The task is to bring the density of Ta3Co2Cu (P4/mmm) to 9.748 g/cm³, within 0.300 g/cm³, by changing the share of Ta replaced by Nb. Each run is an HSE06 calculation in the unnamed plane-wave code. Only a fixed set of settings can be used. These are 0, 33.3, 50, 83.3 and 100 %.

The first setting is 0 %. It gives 14.143 g/cm³.

We started at an extreme setting. The value there is too high. This leaves settings on one side only. Next comes 50 %, with a result of 11.519 g/cm³.

Fit a straight line to the last two points. It predicts the target at about 84 %. So we try 83.3 %, which gives 9.889 g/cm³.

The result lies within the tolerance of the target value. We stop.